Reaching a set volume per atom in GaIn3N4 (Pm) by adjusting the strain along [010] under uniaxial stress

This section searches for the strain along [010] under uniaxial stress at which GaIn3N4 (Pm) has a volume per atom of 14.409 Å³, within 0.010 Å³. The runs use PBEsol in the unnamed code. At present, the runs are limited to 0, +1, +2 and +3 %.

Starting at 0 % gives a value of 14.377 Å³.

It is known that stretching a crystal usually gives it more volume. With the current value too low, the next setting is +1 %, and it gives 14.433 Å³. Although the target of 14.409 Å³ lies between the results for 0 % and +1 %, no available setting reaches it within the tolerance. These two settings are neighbours. The closest result belongs to +1 %, at 14.433 Å³, and interpolating linearly gives about +0.6 % for the target.